Among crystals that contain lead, one crystal with the wanted shear modulus

Among 13 crystals that contain lead, the search is for a crystal with a shear modulus of 39 GPa, allowing 2 GPa. Each candidate's shear modulus is computed in turn with SevenNet-0 in SevenNet.

Previous calculations have established the volume per atom of all the candidates, which are summarised in the table below.

| candidate | structure | volume per atom (Å³) |
|---|---|---|
| Cs4SnPb3F12 | Im-3m | 23.22 |
| HfFePb | P-62m | 19.53 |
| Sn3PbS4 | Pm-3m | 25.47 |
| Ca2SnPbO6 | P4/mmm | 14.33 |
| ScAlSnPbO6 | R3 | 12.37 |
| Sn3PbO8 | Cmmm | 13.09 |
| HfTiPb2O6 | P4mm | 13.88 |
| BaHf2PbO6 | Pmm2 | 14.73 |
| CdRh2Ge2Pb | Cm | 18.74 |
| Cd2PbTe2Se | Imm2 | 37.54 |
| TaNbPb2O6 | P4/mmm | 13.77 |
| PbSb2O6 | P-31m | 15.27 |
| Sc2SnPbO6 | R3 | 13.49 |

Earlier results for crystals that contain lead show that those with a larger volume per atom mostly have a lower shear modulus, and this guides the choice among the candidates.

1. The search starts with BaHf2PbO6, which gives 76 GPa.
2. The last result lies above the target, which points to a crystal with a larger volume per atom. Sn3PbS4, at 25.47 Å³, produces 20 GPa.
3. The target should lie near a volume per atom of 21.83 Å³, by a straight line through the last two results. Cs4SnPb3F12 has 23.22 Å³, the nearest value left. The calculation gives 16 GPa.
4. Despite its volume per atom, Cs4SnPb3F12 leaves the value further from the target than before. The guide is imperfect, and the search goes on from here. With the value below the target, PbSb2O6 is chosen for its smaller volume per atom of 15.27 Å³. Its result is 40 GPa.

This is the crystal the search was meant to find, and it took four runs to reach it.